## Crystals of space group Immm: selection by net spin moment per atom

Which of 12 crystals of space group Immm has a net spin moment per atom of 0.350 μB, within 0.020 μB? Candidates are calculated one by one with r2SCAN in VASP.

Earlier calculations supply mean nearest-neighbour distance for all candidates, listed below.

| candidate | mean nearest-neighbour distance (Å) |
|---|---|
| NbV2SnO8 | 1.97 |
| Al2Os | 2.57 |
| Hf3V2N5 | 2.20 |
| CrGe2Se3 | 2.71 |
| TiV3O8 | 1.92 |
| Mo3PbO8 | 2.00 |
| CrGe2Se2S | 2.64 |
| VSn3O8 | 1.99 |
| NbVSn2O8 | 2.00 |
| CrGe2S3 | 2.58 |
| Ag2Mo | 2.67 |
| Zr3V2N5 | 2.21 |

For crystals of space group Immm, a larger mean nearest-neighbour distance has mostly gone with a larger net spin moment per atom in earlier results. That trend steers the selection.

The first crystal calculated is CrGe2S3, with a net spin moment per atom of 0.667 μB.

This is too high, so a crystal with a smaller mean nearest-neighbour distance comes next: Hf3V2N5, whose mean nearest-neighbour distance is 2.20 Å. It gives 0.462 μB.

Straight-line estimate for mean nearest-neighbour distance: 1.99 Å. Of the remaining crystals, VSn3O8 (1.99 Å) comes closest. Result 0.083 μB.

The result is below target, so Mo3PbO8, with a larger mean nearest-neighbour distance of 2.00 Å, is next. It gives 0.333 μB.

Target met. This crystal ends the search after four runs.